We look for the biaxial strain in the (001) plane that gives TiCr2Ge6 (C222) a maximum atomic spin moment of 1.12 μB, within 0.01 μB. Each run is a PBE calculation in Quantum ESPRESSO. Runs were possible at a fixed set of settings only. These were -4.5, -3, -1.5 and 0 %.

The first run is at -1.5 %. It gives 1.07 μB. The result is below the target. We need a second point to learn the direction. At 0 %, we get 1.13 μB. This is close enough to the target of 1.12 μB. The search stops after two runs. Between the runs, interpolation places the exact target of 1.12 μB at around -0.25 %.